Matching a wanted lattice parameter a in Ca3NbO4 (Pm-3m) by changing the share of Ca replaced by Sr

For Ca3NbO4 (Pm-3m), I look for the share of Ca replaced by Sr at which the lattice parameter a comes to 4.68 Å, within 0.01 Å, using PBEsol in the unnamed code. Keep in mind that the setup allows 0, 16.7, 50, 83.3 and 100 % and nothing else.

I start at 50 % and get 4.77 Å. The value is too high. With only one run I cannot tell the direction, so I try 83.3 % next and get 4.86 Å. The linear estimate from the last two runs puts the target at about 17 %. At 16.7 %, the closest setting I can use, the value is 4.67 Å. That result is close enough to 4.68 Å, and the search ends after three runs.